Which of 15 crystals of three elements has an effective hole mass of 0.646 mₑ, within 0.050 mₑ? You calculate the effective hole mass for one candidate at a time with PBE+D3(BJ) in CP2K.

For each candidate we already know the minimum direct gap from previous calculations, as the table shows.

```
candidate     structure  minimum direct gap (eV)
InAlSb2           P-4m2                      0.5
ZnHgCl4           P-4m2                      2.2
ZnHgS2           P6_3mc                      0.4
Al4SbP3           P-43m                      0.5
BiSBr              Pnma                      1.9
Cs3LiGe4           Pnma                      1.0
CaMg2Bi2          P-3m1                      0.6
AgAuF4           I4/mcm                      1.0
LiBiO2             R-3m                      1.3
LiAgS      half-Heusler                      0.6
CaCdF4           P4/nmm                      2.9
Ca2Sb2Te5         P-3m1                      0.4
Al2SbAs            P3m1                      0.3
MgAl2S4            R-3m                      2.1
Ga2AsP             P3m1                      0.8
```

The choice follows a trend from earlier results for crystals of three elements. Where the minimum direct gap is larger, the effective hole mass is mostly larger as well.

The first candidate is Al4SbP3, and its effective hole mass comes out as 0.288 mₑ.

To raise the value, you take Ga2AsP, with a larger minimum direct gap (0.8 eV), and obtain 0.139 mₑ.

The result for Ga2AsP moves away from the target, against the rule of thumb, so the minimum direct gap is not all that counts. The search continues. Since the value falls short of the target, LiBiO2 comes next, with a larger minimum direct gap of 1.3 eV. It gives 1.081 mₑ.

The result lies above the target. You move to a smaller minimum direct gap and pick Cs3LiGe4 (1.0 eV), which yields 0.678 mₑ.

That matches the target of 0.646 mₑ, and the search ends after four runs.